Which value of the strain along [010] under uniaxial stress brings Ru2SnSeS2 (Pc) to the wanted volume per atom

I wanted to find the strain along [010] under uniaxial stress at which Ru2SnSeS2 (Pc) has a volume per atom of 17.98 Å³ (tolerance 0.02 Å³), so I ran UPET with PET-MAD-S 1.6 at several settings. The settings available to me are 0, +1, +2 and +3 %, and nothing in between.

My first run, at 0 %, gave 17.90 Å³. The last result was too low, and since stretching a crystal usually gives it more volume, +2 % was the sensible next setting. That run gave 18.10 Å³. The last two runs, joined by a straight line, point to about +0.8 %. I went with +1 %, the closest I could do, which gave 17.99 Å³. Close enough to the target, so I stopped here.